### Finding the biaxial strain in the (0001) plane for a target density in TiMoN2 (P-3m1)

The goal is a density of 7.04 g/cm³ for TiMoN2 (P-3m1), within 0.01 g/cm³. The setting varied is the biaxial strain in the (0001) plane. Calculations use PBE in ABINIT. The available settings are limited to 0, +0.5, +1 and +1.5 %.

The starting setting is +0.5 %. The calculated value there is 7.16 g/cm³.
The value so far is too high. Since stretching a crystal usually lowers its density, the next setting is taken from the side this points to. That setting is +1.5 %. It gives 7.05 g/cm³.
The result matches the target of 7.04 g/cm³ within the tolerance. No further runs are needed.